Screening crystals of space group Cmmm for a target transverse speed of sound

Out of 12 crystals of space group Cmmm, we want the one with a transverse speed of sound of 2.533 km/s, within 0.100 km/s. Calculations use PET-MAD-S 1.6 in UPET 0.3.1 and treat one candidate at a time. The table below lists the mean nearest-neighbour distance for each candidate, taken from earlier calculations.

| candidate | mean nearest-neighbour distance (Å) |
|---|---|
| CaZnCu4 | 2.5627 |
| Mg6Te5Se | 2.8720 |
| TiNbAl6 | 2.7046 |
| TiSO4 | 1.9154 |
| Zn6Te5Se | 2.7613 |
| TaNb | 2.8610 |
| GaIn3Te4 | 3.0672 |
| Ta2Nb2CN3 | 2.1606 |
| YSc5N6 | 2.2240 |
| ZnPb3Te4 | 3.0988 |
| Ag9AuBi2 | 2.9323 |
| Ti2TaNbN4 | 2.1454 |

Previous results for crystals of space group Cmmm indicate that the transverse speed of sound is mostly lower when the mean nearest-neighbour distance is larger. That helps us choose among the candidates. Starting with Ta2Nb2CN3, we find a transverse speed of sound of 3.380 km/s. The value exceeds the target. Next is YSc5N6, with a larger mean nearest-neighbour distance, namely 2.2240 Å. The calculation gives 5.798 km/s. Here the trend breaks down: YSc5N6 ends up further from the target. We keep in mind that the mean nearest-neighbour distance is only a rough guide and continue. As the last result is too high, we move to ZnPb3Te4, whose mean nearest-neighbour distance is larger at 3.0988 Å, and obtain 1.578 km/s. A straight line through the last two results puts the target at a mean nearest-neighbour distance of about 2.9008 Å. Of the crystals left, Mg6Te5Se comes nearest (2.8720 Å), and it gives 2.582 km/s. The search ends here, since this is the crystal we wanted.